I looked for the biaxial strain in the (0001) plane at which the mean nearest-neighbour distance of HfMoCN (P3m1) reaches 2.1941 Å, within 0.0010 Å, by calculating it with PBEsol in GPAW. Only -3.6, -2.4, -1.2 and 0 % can be used as settings.

Starting at -1.2 %, I obtain 2.2032 Å.

The value so far is too high. Since stretching a crystal usually moves its atoms apart, I moved to -2.4 %, which gave 2.1946 Å.

This is within the tolerance of the target, so I stopped the search here.